Among 11 films that contain selenium, one with a net spin moment per atom of 1.035 μB within 0.030 μB is searched for. Each candidate is calculated in turn with PBEsol using GPAW.

The mean nearest-neighbour distance of each candidate is known from earlier calculations and is listed below.

| candidate | crystal structure | film | mean nearest-neighbour distance (Å) |
|---|---|---|---|
| V5Se2O8(100) | – | 11 Å, Se at the surface | 1.92 |
| Cr3Se4(001) | C2/m | 11.2 Å | 2.44 |
| V2PSe(11-20) | – | 7 Å, P at the surface | 2.36 |
| V2SeS(11-20) | – | 7 Å, S at the surface | 2.38 |
| MnHgTeSe(11-20) | P3m1 | 6.6 Å | 2.54 |
| ScMn2Se3(001) | – | 8 Å, Mn at the surface | 2.61 |
| MnCdSeS(11-20) | R3m | 5.7 Å | 2.51 |
| TiCrSe2(11-20) | P-3m1 | 3.6 Å | 2.48 |
| CrCuSe2(11-20) | R3m | 5.5 Å | 2.37 |
| MnSe(001) | rock salt | 7.9 Å | 2.60 |
| Fe3TeSe2(10-10) | – | 10 Å, Te at the surface | 2.47 |

The choice is guided by a trend seen in earlier results for films that contain selenium: the mean nearest-neighbour distance and the net spin moment per atom mostly rise together.

A net spin moment per atom of 1.388 μB is obtained for Cr3Se4(001), the first candidate. Too high. A smaller mean nearest-neighbour distance is chosen next, that of V2PSe(11-20) (2.36 Å), which yields 0.780 μB. A linear estimate from the last two results places the target near a mean nearest-neighbour distance of 2.39 Å. The closest remaining candidate, V2SeS(11-20) at 2.38 Å, yields 1.043 μB. With three runs made in total, this crystal is identified as the one sought.